## Finding a crystal with the right work function among films that contain magnesium

Among 11 films that contain magnesium, we are looking for one with a work function of 3.293 eV, within 0.030 eV. We compute the work function for one crystal after another, using PBE in VASP 6.6.1. Here is the mean nearest-neighbour distance for each candidate, known from earlier calculations:

| candidate | crystal structure | film | mean nearest-neighbour distance (Å) |
|---|---|---|---|
| MgRuN2(11-20) | R3m | 4.9 Å | 1.897 |
| Mg2Ag5(001) | C2/m | 19.8 Å | 2.875 |
| Mg4CdPb(110) | – | 10 Å, Cd at the surface | 2.940 |
| Mg4SnPb(110) | – | 10 Å, Sn at the surface | 2.940 |
| MgAl(10-10) | R-3m | 5.3 Å | 2.834 |
| Mg6CdAu(0001) | – | 10 Å, Au at the surface | 2.970 |
| La9Mg2In(111) | – | 9 Å, Mg at the surface | 3.465 |
| MgIn3Ag2(101) | – | 9 Å, Mg at the surface | 2.836 |
| MgPtSb(110) | half-Heusler | 11.2 Å | 2.681 |
| Mg4SiGe(11-20) | R-3m | 6.8 Å | 2.727 |
| MgNi2AgGe2(100) | Pmn2_1 | 4.0 Å | 2.440 |

We can use a trend from earlier results: among films that contain magnesium, when the mean nearest-neighbour distance goes up, the work function mostly goes down. So when the work function should be smaller, we pick a candidate whose mean nearest-neighbour distance is larger. We begin with MgAl(10-10). The calculation gives 3.916 eV. Too high. La9Mg2In(111), whose mean nearest-neighbour distance is 3.465 Å, is larger in mean nearest-neighbour distance and gives 3.001 eV. As the result falls short of the target, Mg6CdAu(0001), with a smaller mean nearest-neighbour distance of 2.970 Å, is calculated next and gives 3.859 eV. One thing to write down before we move on: this search finished without a hit. The rule we searched by and the numbers so far both point to a mean nearest-neighbour distance between 2.970 Å and 3.465 Å, yet none of the candidates left untried has one in that range. Of everything we ran, La9Mg2In(111) came closest, at 3.001 eV.